# Setting the volume per atom of TiC (rock salt) through adjustment of the pressure

The question addressed here is which pressure gives TiC (rock salt) a volume per atom of 10.110 Å³, to within 0.020 Å³. Runs are carried out with r2SCAN in VASP. It should be borne in mind that the workflow permits runs at 0, 2.5, 5 and 10 GPa alone.

At 0 GPa, the starting point, the result is 10.169 Å³. The value so far is too high. Since pressure lowers the volume per atom, the next setting lies on the side this indicates, and 2.5 GPa gives 10.074 Å³. None of the available settings gives a result within tolerance. The nearest is 2.5 GPa, at 10.074 Å³. The target, 10.110 Å³, lies between the results for the neighbouring settings 0 GPa and 2.5 GPa, and a straight line between these reaches it at about 1.6 GPa.